Using LDA in CP2K, we calculate the minimum direct gap of 10 films that contain sulfur one by one until one reaches 1.403 eV within 0.050 eV. Earlier calculations give the following mean nearest-neighbour distance for the candidates:

```
candidate        crystal structure                    film  mean nearest-neighbour distance (Å)
AlTlSeS(11-20)                 R3m                   3.7 Å                                2.505
CdS(10-10)               NiAs type                   6.6 Å                                2.646
CdZnS2(11-20)                 P3m1                   7.9 Å                                2.312
Hg2TeS(11-20)                  R3m                   4.4 Å                                2.530
K3S2Cl3O7(010)                   –   8 Å, S at the surface                                1.794
GeSnS2(010)                     Cm                   7.8 Å                                2.466
Sn2SeS(100)                 Pmn2_1                   6.2 Å                                2.521
Cu6Ag2SO3(0001)                  –  12 Å, S at the surface                                1.909
HgSO4(100)                  Pmn2_1                  13.1 Å                                1.610
Ge3TeSeS(010)                   Cm                   5.9 Å                                2.459
```

In earlier results for films that contain sulfur, the minimum direct gap is mostly smaller where the mean nearest-neighbour distance is larger. This is used to pick candidates.

We start with CdZnS2(11-20). Its minimum direct gap comes out as 2.092 eV.

Too high. We move to a larger mean nearest-neighbour distance and take CdS(10-10) (2.646 Å), which gives 0.805 eV.

A straight line through the last two results meets the target at a mean nearest-neighbour distance of about 2.491 Å, so we calculate AlTlSeS(11-20), the nearest remaining at 2.505 Å, and get 1.587 eV.

A linear estimate from the last two results places the target near a mean nearest-neighbour distance of 2.538 Å. The closest remaining candidate is Hg2TeS(11-20), at 2.530 Å, which gives 1.378 eV.

With the target, 1.403 eV, met, this is the crystal sought. The search ends after four runs.